### Search among crystals of space group R-3c that contain oxygen for a specified volume per atom

The aim is to find which of 12 crystals of space group R-3c that contain oxygen has a volume per atom of 14.064 Å³, to within 0.090 Å³. The volume per atom is calculated for one candidate at a time with MACE-MPA-0 in MACE.

The mean atomic mass is already known for every candidate and is listed below.

| candidate | mean atomic mass (u) |
|---|---|
| PrTiO3 | 47.35 |
| LiTaO3 | 47.18 |
| AlSbO3 | 39.35 |
| Mg4PdO6 | 27.24 |
| TaCuO3 | 58.50 |
| LuYO3 | 62.37 |
| LaNiO3 | 49.12 |
| YTiO3 | 36.95 |
| TeO3 | 43.90 |
| YAlO3 | 32.78 |
| LaVO3 | 47.57 |
| SO3 | 20.01 |

In earlier work on crystals of space group R-3c that contain oxygen, those with a higher mean atomic mass were mostly found to have a larger volume per atom. Candidates are picked with this in mind.

First to be calculated is Mg4PdO6, with a volume per atom of 11.132 Å³. The value falls short of the target, so the next candidate should have a higher mean atomic mass. LaNiO3, at 49.12 u, gives 11.878 Å³. With the value below the target, a candidate with a higher mean atomic mass is needed, and LuYO3 (62.37 u) gives 14.098 Å³. The answer is LuYO3, with 14.098 Å³, found after three runs.